At what pressure does the lattice parameter a of NbPtS4 (P2/m) reach 5.409 Å, within 0.009 Å? Calculations with PBE+D3(BJ) in VASP are used to answer this. Calculations are available only at 0, 0.5, 1 and 2 GPa.

At 1 GPa, the first run yields 5.341 Å. So far the value is too low. The next setting, 0 GPa, is chosen on the side indicated by the fact that pressure usually shortens the lattice parameters, and it gives 5.427 Å. Since the results at 0 GPa and 1 GPa bracket the target, a run at 0.5 GPa follows. It gives 5.380 Å. No setting meets the target. The target lies between the results for the neighbouring settings 0 GPa and 0.5 GPa, but neither is within the tolerance. The closest is 0 GPa, with 5.427 Å. Linear interpolation between the two results reaches 5.409 Å at about 0.19 GPa.

The following table collects every run described above, ordered as they were carried out.

```
pressure (GPa)	a (Å)
1	5.341
0	5.427
0.5	5.380
```